**Mean nearest-neighbour distance of VInPb2O6 (Pmm2) as a function of biaxial strain in the (001) plane**

We search for the biaxial strain in the (001) plane that brings the mean nearest-neighbour distance of VInPb2O6 (Pmm2) to 1.9762 Å within 0.0005 Å, using rev-vdW-DF2 in VASP. The available runs cover -1, 0, +1 and +2 % and no settings in between.

The first run, at 0 %, gives 1.9794 Å.

The current result is too high, and stretching a crystal usually moves its atoms apart. The search therefore tries -1 % next and obtains 1.9765 Å. This lies within the tolerance around the target of 1.9762 Å, so the search stops after two runs.